Objective: find the strain along [100] under uniaxial stress at which the volume per atom of Ga2In2AsN3 (Pm) reaches 15.97 Å³, within 0.01 Å³. Method: PET-OMAD-S calculations in UPET 0.3.1. Calculations can be carried out for -1.5, -0.75, 0, +0.75 and +1.5 % only, and at no other setting.

Run 1 at 0 %: 15.86 Å³. Status: too low. Because stretching a crystal usually gives it more volume, the search moves to +0.75 %, which yields 15.92 Å³. Drawing a straight line through the last two points puts the target near +1.38 %. The run at +1.5 %, the closest available setting, gives 15.97 Å³. This is within tolerance of the target, and the search ends.